Using r2SCAN in VASP, we calculate the density of 11 crystals that contain carbon one at a time until one lies within 0.300 g/cm³ of 5.117 g/cm³. Each candidate's mean atomic mass is already available. The table lists it.

```
candidate    structure  mean atomic mass (u)
Zr2NbSiC4         P3m1                    44
Hf3Nb2C5          R-3m                    78
Zr4CrC2N3       I4/mmm                    48
CdCS3             R-3c                    44
Zr7HfC8           C2/m                    57
Sn7C              Amm2                   105
Ti6CrAlC4        P-6m2                    35
Ta2Mo2CN3         P3m1                    76
NbInCS             R3m                    63
Si11C               Cm                    27
Ti3Ta2Nb3C4       P3m1                    69
```

For crystals that contain carbon, earlier results link a higher mean atomic mass to a higher density in most cases. The choice of candidates follows this rule.

For Hf3Nb2C5, the first candidate, the calculation gives 10.892 g/cm³. This is too high, so the next candidate has a lower mean atomic mass: Ti6CrAlC4, with 35 u. It gives 4.534 g/cm³. The value is too low. Zr2NbSiC4, with a higher mean atomic mass of 44 u, comes next and gives 5.089 g/cm³. The result matches the target of 5.117 g/cm³, so this is the crystal sought. The search ends after three runs.